Selection from crystals of four elements by band gap

Among 9 crystals of four elements, a crystal with a band gap of 0.8 eV, within 0.2 eV, was sought. The band gap was calculated for one candidate at a time with HSE06 in VASP. The calculations used crystal structures that had been relaxed with r2SCAN. Known values of the mean atomic mass for the candidates are as follows.

```
candidate	mean atomic mass (u)
AlGa3SbAs3 (Cm)	72.8
Zn2SnPbAs4 (Ama2)	94.5
Cs2LiVS4 (Fddd)	56.5
SrPtS2O (Cmcm)	72.6
CaZrPI (R3m)	72.3
ScGaIn2O6 (Cm)	44.0
Sc2GeTe2Se2 (I-4m2)	82.2
Zr2HfGeO8 (Amm2)	46.8
ZrSiGeO6 (P2)	32.0
```

Earlier results for crystals of four elements show that those with a higher mean atomic mass mostly have a smaller band gap. This trend guided the choice of candidates.

1. The search starts with Cs2LiVS4, which gives 2.6 eV.
2. Since the value exceeds the target, AlGa3SbAs3 was taken next because of its higher mean atomic mass of 72.8 u. The result is 1.2 eV.
3. A straight line through the last two results puts the target at a mean atomic mass of about 77.5 u. Of the remaining candidates, Sc2GeTe2Se2 (82.2 u) comes nearest and gives 1.1 eV.
4. Too high. Moving to a higher mean atomic mass, the next candidate is Zn2SnPbAs4 (94.5 u), which yields 0.0 eV.

The search was stopped after four runs. According to the results so far and the rule used to select candidates, the sought crystal should have a mean atomic mass in the range 82.2 u to 94.5 u. No untried candidate lies in this range, and the closest value obtained was 1.1 eV, for Sc2GeTe2Se2.